We look for the biaxial strain in the (001) plane at which MgPb2SeS2 (Immm) has a volume per atom of 24.041 Å³. A deviation of up to 0.070 Å³ is accepted. The calculations use PBE in VASP 6.6.1. The only settings that can be computed are -3.6, -2.4, -1.2 and 0 %.

The first setting tried is -2.4 %. The calculation gives 24.201 Å³.

At this point the value is too high. The relevant fact is that stretching a crystal usually gives it more volume. This points to -3.6 % as the next setting. The run gives 23.836 Å³. Settings -3.6 % and -2.4 % sit next to each other in the range. Their results bracket the target of 24.041 Å³. Yet both are outside the tolerance. We report -2.4 % as the closest, with 24.201 Å³. A linear estimate between them gives about -2.9 %.